The task was to identify, among 11 crystals of space group R3m, a crystal with an elastic constant C44 of 27 GPa ± 3 GPa. I calculated candidates one by one using PBEsol in VASP 6.6.1. The mean nearest-neighbour distance of each candidate is known from earlier calculations and is listed below.

| candidate | mean nearest-neighbour distance (Å) |
|---|---|
| PtSn3SeS7 | 2.472 |
| GaIn4Sb2P3 | 2.576 |
| Ga3In2P5 | 2.399 |
| Mg2AsI | 2.609 |
| VWN | 2.051 |
| GaInAs2 | 2.500 |
| Mg2Cd2HgS5 | 2.485 |
| Li3TaSe3S | 2.393 |
| B2CS | 1.685 |
| KNbS3 | 2.498 |
| In7Sb2As4P | 2.643 |

Among crystals of space group R3m, earlier results indicate that a larger mean nearest-neighbour distance usually comes with a lower elastic constant C44. This tells me which candidate to try.

I started with B2CS and obtained 158 GPa.

The result is above the target. Next came GaInAs2, with a larger mean nearest-neighbour distance of 2.500 Å, which gave 29 GPa.

With this result inside the tolerance, I have found the crystal, after two runs.